## Searching among crystals of space group P3m1 for a target minimum optical phonon frequency

To find which of 10 crystals of space group P3m1 reaches a minimum optical phonon frequency of 88.7 cm⁻¹ within 3.0 cm⁻¹, the candidates are calculated one by one with PET-OMat-S in UPET. For each candidate, the bulk modulus is already known from earlier calculations and is given in the following table.

```
candidate,bulk modulus (GPa)
GaIn5As3P3,53
EuSnN2,83
Cd2AsCl,24
Ti2Al9Ni2Cu2,104
ZrNb2MoN4,279
Ti4WCN4,266
ZnHg2Te2S,39
TaMo2CN2,337
Ga4In2As3P3,60
Fe2Co7Pt,160
```

The choice of the next candidate draws on earlier results for crystals of space group P3m1: there, a higher bulk modulus mostly accompanies a higher minimum optical phonon frequency.

A first calculation for Fe2Co7Pt yields 26.8 cm⁻¹. Too low a result points to a higher bulk modulus, and TaMo2CN2, at 337 GPa, is calculated next, yielding 131.2 cm⁻¹. The last two results, joined by a straight line, point to a bulk modulus of about 265 GPa. With 266 GPa, Ti4WCN4 comes closest of the remaining candidates. Its result is 82.1 cm⁻¹. Linear estimation from the last two results gives a bulk modulus of about 276 GPa. Of the remaining crystals, ZrNb2MoN4, at 279 GPa, lies nearest, and it yields 111.2 cm⁻¹. Taken together, the four runs narrow the expected bulk modulus of the wanted crystal to the range between 266 GPa and 279 GPa, with 88.7 cm⁻¹ as the aim. None of the candidates not yet tried lies in that range, so the search stops here. The closest value obtained was 82.1 cm⁻¹, for Ti4WCN4.